# The volume per atom of BaMg2Pb2 (P4/nmm) as a function of the share of Pb replaced by Sb

To find the share of Pb replaced by Sb that brings the volume per atom of BaMg2Pb2 (P4/nmm) to 29.533 Å³ within 0.010 Å³, a series of PBEsol calculations was run in VASP 6.6.1. Calculations are, however, available only at 0, 25, 50, 75 and 100 %, so the answer must be drawn from these settings alone.

The calculation at 75 % returns 29.495 Å³.

As the value is below the target and the direction is not yet known, a second point is taken at 50 %, giving 29.528 Å³. This agrees with the target of 29.533 Å³ to within the tolerance, and the search ends after two runs.